## Progress report: searching crystals of space group R3 for a chosen band gap

Using r2SCAN in VASP, we calculate the band gap of 11 crystals of space group R3 one at a time until we find one at 2.81 eV, within 0.10 eV. The crystal structures were relaxed beforehand with PBEsol, a different method from the one used for these values. Below is the mean atomic mass of each candidate, which is available before any of the new calculations.

```
candidate    mean atomic mass (u)
Li2Nb2Te3O3                 63.05
SrSiP                       48.89
MgCdGeSnO6                  42.40
Hf2ZnGeO6                   59.10
Ti2FeRuO6                   34.86
ScIn3O6                     48.54
Zr3Si3N8                    33.57
NbCr2AlSe6                  69.77
SrSiSb                      79.16
SrSiAs                      63.54
RbLiBi2O6                   60.64
```

We let earlier results guide the search. For crystals of space group R3, those with a higher mean atomic mass have mostly shown a smaller band gap.

The search begins with Ti2FeRuO6, with a band gap of 0.85 eV. That is too low, so the next candidate should have a lower mean atomic mass. We chose Zr3Si3N8, whose mean atomic mass is 33.57 u, and it gives 2.90 eV. That matches the target of 2.81 eV within the tolerance, and the search ends after two runs.